The aim of this search is to find the pressure at which the lattice parameter c of VWN2 (Pmm2) reaches 4.7808 Å, within 0.0020 Å. Each setting is checked by a calculation with PBEsol in VASP. Calculations are limited to a fixed set of settings, namely 0, 2.5, 5 and 10 GPa.

Starting at 0 GPa, the workflow obtains 4.8257 Å. The latest result is too high. The next setting is taken from the side indicated by the fact that pressure usually shortens the lattice parameters, so the search proceeds to 2.5 GPa, where the value is 4.8140 Å. A linear estimate based on the last two runs gives about 9.6 GPa, and the run at the nearest available setting, 10 GPa, results in 4.7806 Å. The value is close enough to the target, and the workflow ends the search at this point.